## Selecting a crystal from crystals of space group P2_1/m by its volume per atom

The question is which of 11 crystals of space group P2_1/m has a volume per atom within 0.90 Å³ of 24.08 Å³. Calculations with rVV10 in the unnamed code are made for one candidate after another. The following table lists the mean atomic mass, which is known for every candidate.

| candidate | mean atomic mass (u) |
|---|---|
| PbH9C3I | 27.1 |
| HfIn2Se3 | 107.5 |
| ZrSe3 | 82.0 |
| SiH9C3Cl | 7.8 |
| ZrMoTe4 | 116.3 |
| WMoTe4 | 131.7 |
| ZnCuO2 | 40.2 |
| Ge2SeS | 64.1 |
| GeSnTe | 106.3 |
| NbMoTe4 | 116.5 |
| Sn2Te | 121.7 |

The choice of candidates rests on earlier results for crystals of space group P2_1/m. In these, the volume per atom is mostly larger where the mean atomic mass is higher.

ZnCuO2 is calculated first. The result is 11.56 Å³.

Since the result is too low, GeSnTe is chosen next for its higher mean atomic mass of 106.3 u. It yields 33.24 Å³.

A straight line through the last two points indicates a mean atomic mass of about 78.4 u, and ZrSe3, whose mean atomic mass of 82.0 u is the nearest among the rest, returns 24.79 Å³.

This crystal is therefore the one that was sought.